# Locating a crystal of a given effective electron mass among crystals that contain arsenic

Which of 13 crystals that contain arsenic reaches an effective electron mass of 0.080 mₑ within 0.010 mₑ? We answer this by calculating each candidate in turn with r2SCAN in GPAW.

From earlier calculations, the band gap of each candidate is known:

```
candidate             band gap (eV)
CaMg2As2 (P-3m1)                1.7
SnAs2H5CI3 (Amm2)               1.0
AlIn2As2P (Imm2)                1.1
In7As2P5 (C2)                   0.7
MgGeAsP (I2_12_12_1)            1.6
Zn2As2O7 (C2/m)                 2.7
GaBAs2 (P-4m2)                  0.8
AlIn2As3 (Pm)                   0.8
Al6AsP5 (C222)                  1.8
Be2SiGeAs2P2 (P1)               0.9
AlInAsP (Pm)                    1.5
CaSbAsO6 (P312)                 3.9
Ga5InAs3P3 (P3m1)               1.2
```

The choice follows a trend in earlier results for crystals that contain arsenic: a larger band gap usually comes with a larger effective electron mass. The first candidate is Zn2As2O7, and its effective electron mass comes out as 0.307 mₑ. Too high. The next candidate, AlInAsP, has a smaller band gap (1.5 eV) and yields 0.128 mₑ. From a linear estimate, the target lies at a band gap of about 1.2 eV. Among the candidates left, Ga5InAs3P3 is closest with 1.2 eV, giving 0.077 mₑ. That matches the target of 0.080 mₑ, and the search stops after three runs.